Target: a volume per atom of 13.862 Å³ ± 0.200 Å³, among 11 crystals that contain nickel. Each volume per atom is calculated individually with PBEsol in VASP. The mean atomic mass of each candidate is already known:

```
candidate,mean atomic mass (u)
NiCu (P2/m),61
MgNi2O4 (spinel),29
CoNi2Pd (P3m1),71
LaNi2 (P6/mmm),85
Ni2Ru2SiGe3 (Pm),71
TiCrNi2Sb2 (R3m),77
NiPd2IrSi4 (Pm),72
NiWSi (Amm2),90
InNi3N (Pm-3m),61
CrNiF4 (Cmmm),31
NiCu6 (C2/m),63
```

In earlier results for crystals that contain nickel, the volume per atom is mostly larger where the mean atomic mass is higher. The search relies on this within these crystals.

The search begins with Ni2Ru2SiGe3, whose volume per atom is 13.492 Å³. Since the value is too low, we choose NiPd2IrSi4, whose mean atomic mass is higher at 72 u. The result is 13.798 Å³. This crystal matches the target of 13.862 Å³, and the search ends after two runs.